The task is to find which of 10 crystals that contain silicon has an effective hole mass of 0.64 mₑ, within 0.10 mₑ. We calculate the effective hole mass for one candidate at a time with RPBE in VASP. Before running these calculations, we relaxed all structures with PBEsol. We start from the minimum direct gap of each candidate, which earlier calculations provide. The table shows the values.

| candidate | minimum direct gap (eV) |
|---|---|
| MgSiN2 (Pna2_1) | 4.617 |
| Mg2SiGeO6 (Cc) | 3.936 |
| HfSiGeSnO8 (Imm2) | 2.091 |
| Si5Ge9 (R3m) | 0.684 |
| Al4SiO8 (C2/m) | 4.728 |
| SiSnSe4 (C2) | 1.111 |
| HfNiSi (half-Heusler) | 1.147 |
| HfSi3C4 (P3m1) | 0.979 |
| SiGeSnPbO8 (Imm2) | 0.593 |
| TiSiGeSnO8 (Imm2) | 2.048 |

Earlier results for crystals that contain silicon show that those with a larger minimum direct gap mostly have a larger effective hole mass. We use this to guide the choice. The search begins with HfSiGeSnO8. Its effective hole mass is 1.56 mₑ. To bring the result down, we choose HfSi3C4, whose minimum direct gap of 0.979 eV is smaller. Its result is 0.40 mₑ. A straight line through the last two results puts the target at a minimum direct gap of about 1.209 eV. Among the remaining candidates, HfNiSi comes nearest (1.147 eV), and it gives 0.68 mₑ. Its value is close enough to 0.64 mₑ, which makes it the crystal we wanted. The search took three runs.